The question is which of 10 crystals of space group Cm has a maximum zone-centre phonon frequency without LO shift of 548.7 cm⁻¹, within 20.0 cm⁻¹. I calculate the maximum zone-centre phonon frequency without LO shift for one candidate at a time with MACE-MPA-0 in MACE 0.3.16.

For each candidate the volume per atom is available from earlier calculations and is listed here.

| candidate | volume per atom (Å³) |
|---|---|
| Sn4Pb2Se5S | 28.09 |
| Ti2CuW2 | 15.39 |
| NiSnBi2O6 | 14.17 |
| TiNb2Mo5 | 16.33 |
| ZnHg3Se2S2 | 27.16 |
| SiGe2PbS5 | 22.86 |
| Co5NiPd | 11.69 |
| Al4GaAs5 | 23.44 |
| FeCoB | 8.83 |
| Sc2Ga3InN6 | 11.53 |

In earlier results for crystals of space group Cm, the ones with a larger volume per atom have mostly shown a lower maximum zone-centre phonon frequency without LO shift. This guides which candidate I try next.

1. I start with Co5NiPd. Its maximum zone-centre phonon frequency without LO shift comes out as 238.2 cm⁻¹.
2. The value is below the target. I move to FeCoB, whose volume per atom is smaller (8.83 Å³), and obtain 536.0 cm⁻¹.

The result is close enough to 548.7 cm⁻¹, so this crystal is my answer.